### Finding the strain along [1-100] under uniaxial stress at which Li3N (P6_3/mmc) reaches a given volume per atom

At what strain along [1-100] under uniaxial stress does the volume per atom of Li3N (P6_3/mmc) reach 8.33 Å³, within 0.02 Å³? To be settled by PBEsol calculations in VASP. Calculations are limited to the settings -3, -1.5, 0, +1.5 and +3 %.

Began at 0 % and got 8.43 Å³. As the value is too high and stretching a crystal usually gives it more volume, the search moves to −3 %. This gives 8.28 Å³. Drawing a straight line through the last two points puts the target near −2.0 %. The closest setting on offer is −1.5 %. Result: 8.36 Å³. No setting meets the tolerance. −3 % and −1.5 % are neighbours and the target of 8.33 Å³ lies between their results, but neither is close enough. Closest is −1.5 %, at 8.36 Å³. A straight line between the two reaches the target at about −2.1 %.